Finding the biaxial strain in the (010) plane that gives W3MoSe8 (Pmm2) the wanted density

The question here is at which biaxial strain in the (010) plane the density of W3MoSe8 (Pmm2) reaches 9.041 g/cm³, within 0.030 g/cm³. We answer it with GFN1-xTB calculations in tblite. Runs can only be done at the following settings: 0, +1.5, +3 and +4.5 %.

At +4.5 %, the first calculation gives 8.618 g/cm³. Running +3 % next gives 8.834 g/cm³. The choice of side comes from the fact that stretching a crystal usually lowers its density, and the value before it was too low. From a straight line through the last two points, the target should be at roughly +1.6 %. At +1.5 %, the nearest setting, we get 9.057 g/cm³. The target of 9.041 g/cm³ is met within the tolerance, and the search ends here.

Every run from the steps above, in order:

```json
[
  {"strain (%)": 4.5, "density (g/cm³)": 8.618},
  {"strain (%)": 3, "density (g/cm³)": 8.834},
  {"strain (%)": 1.5, "density (g/cm³)": 9.057}
]
```